Tuning the minimum direct gap of SnS2 (P6_3mc) by adjusting the number of layers

For SnS2 (P6_3mc), the aim is a minimum direct gap of 1.490 eV within 0.020 eV. The number of layers is varied, and each setting is calculated with PBE+D3(BJ) in VASP 6.6.1. The calculations are restricted to the following settings: 1, 2, 3 and 5 layers.

The first run, at 1 layer, gives 1.834 eV. The starting setting was at one end of the range, and the value it produced is too high. This leaves only settings on one side to try. We therefore continue with 3 layers, which yields 1.582 eV. Going further in the same direction, to 5 layers, gives 1.497 eV. Since this matches the target of 1.490 eV within the tolerance, no further runs are needed.

The runs are gathered below in the order they were performed.

```
layers	minimum direct gap (eV)
1	1.834
3	1.582
5	1.497
```